## Finding the strain along [001] under uniaxial stress that gives RuSn2 (I4/mcm) a chosen volume per atom

Calculations in VASP 6.6.1 with PBEsol are used here. They should find the strain along [001] under uniaxial stress at which RuSn2 (I4/mcm) reaches a volume per atom of 19.00 Å³, within 0.01 Å³. We may pick from -3, -2, -1 and 0 %. No other setting can be run.

Run one is at 0 %. It yields 19.23 Å³.

We know that stretching a crystal usually gives it more volume. The current value is too high. This points to −1 % as the next setting. The result is 19.15 Å³.

Draw a straight line through the last two results. It hits the target at about −2.9 %. We run the nearest setting, −3 %, and get 19.00 Å³.

This is within the tolerance. The search ends.